The task is to find, among 8 cerium-doped crystals, one whose gap between filled and empty levels is 1.45 eV within 0.06 eV. Candidates are calculated one by one with PBEsol, using GPAW 26.7.0. Each candidate has a distance to the site's neighbours known from earlier calculations. These values appear in the following table.

| candidate | crystal structure | defect | mean distance to neighbours (Å) |
|---|---|---|---|
| CaF2 | fluorite | Ce-doped, cell of 24 atoms | 2.44 |
| Si2GeN4 | P2_1/m | Ce-doped, cell of 28 atoms | 2.11 |
| SiGeSnN4 | I2_12_12_1 | Ce-doped, cell of 28 atoms | 2.21 |
| La2O3 | P-3m1 | Ce-doped, cell of 30 atoms | 2.47 |
| Si3N4 | P31c | Ce-doped, cell of 28 atoms | 2.16 |
| Si3Ge3N8 | Pm | Ce-doped, cell of 28 atoms | 2.14 |
| Ge3As4 | I-43d | Ce-doped, cell of 28 atoms | 2.85 |
| SiGe5N8 | Pm | Ce-doped, cell of 28 atoms | 2.14 |

In the search that follows, one guide is the trend seen earlier for cerium-doped crystals: where the distance to the site's neighbours is larger, the gap between filled and empty levels is mostly smaller.

For Ce-doped SiGeSnN4, the first candidate, the calculation gives 1.29 eV. Since the value falls short of the target, the search moves to Ce-doped Si3N4, whose distance to the site's neighbours of 2.16 Å is smaller. Its result is 1.46 eV. Here the target of 1.45 eV is met, and the crystal in question has been found after two runs.